The aim is an energy above the undeformed crystal of 1.2 meV/atom for In2HgTe4 (I-4), within 0.1 meV/atom. The shear strain ε_xz required is searched for with PBEsol in the unnamed plane-wave code. No settings other than +0.4, +0.8, +1.2 and +1.6 % were considered in the runs.

The search is started at +0.4 %, which gives 0.1 meV/atom. The result is too low, and the energy rises as the crystal is deformed further. The next setting is therefore +0.8 %, for which 0.6 meV/atom is obtained.

The setting is moved on in the same direction to +1.2 %, as the last step was too short. The result is 1.2 meV/atom. This result lies within the tolerance, so no further runs are made.